Adjusting the strain along [1-100] under uniaxial stress to obtain the required mean nearest-neighbour distance in Hf2InC (P6_3/mmc)

For Hf2InC (P6_3/mmc), the strain along [1-100] under uniaxial stress is sought at which the mean nearest-neighbour distance equals 2.4623 Å within 0.0010 Å. The search uses MACE-MPA-0 as implemented in MACE. Calculations can be run only at the following settings: -3, -2, -1 and 0 %.

Starting at -1 % yields 2.4819 Å. The value so far is too high. Since stretching a crystal usually moves its atoms apart, the next setting lies on the side this indicates, and -3 % gives 2.4628 Å. The result is within tolerance, which concludes the search.